### Matching a prescribed surface energy within a set of films that contain iodine

The question is which of 12 films that contain iodine has a surface energy of 0.22 J/m², within 0.02 J/m². I calculate the surface energy for one candidate at a time with PET-OMat-S in UPET 0.3.1. Before starting, I collect the known mean nearest-neighbour distance of each candidate from earlier calculations in a table.

| candidate | crystal structure | film | mean nearest-neighbour distance (Å) |
|---|---|---|---|
| SrLaI4(001) | C2/c | 9.3 Å | 3.2719 |
| KMgNiIO6(11-20) | P312 | 10.4 Å | 2.0178 |
| Li2ICl(11-20) | R-3m | 6.0 Å | 2.5798 |
| Na5I2Cl3(100) | C2/m | 18.4 Å | 2.8270 |
| MgHf2IN3(110) | P4/mmm | 4.5 Å | 2.2166 |
| InI(001) | Cmcm | 4.7 Å | 3.2094 |
| CsTlICl(110) | P4mm | 3.5 Å | 3.1826 |
| Na3LiI4(10-10) | R-3m | 5.2 Å | 2.9626 |
| FeBiI(100) | Pmn2_1 | 9.3 Å | 2.5673 |
| Ni2AsI(11-20) | P-6m2 | 3.7 Å | 2.3893 |
| CsI(001) | rock salt | 15.6 Å | 3.8968 |
| NaI(110) | rock salt | 11.3 Å | 3.1699 |

Guide for the search: among films that contain iodine, earlier results show that a larger mean nearest-neighbour distance mostly comes with a lower surface energy.

1. The first candidate is CsTlICl(110), which gives 0.09 J/m².
2. Too low. The next candidate has a smaller mean nearest-neighbour distance: Na3LiI4(10-10) (2.9626 Å). The result is 0.15 J/m².
3. Drawing a straight line through the last two results gives a mean nearest-neighbour distance of about 2.7059 Å for the target. Of those left, Na5I2Cl3(100) is closest, at 2.8270 Å. The result is 0.22 J/m².

With this crystal the target is met, and I end the search after three runs.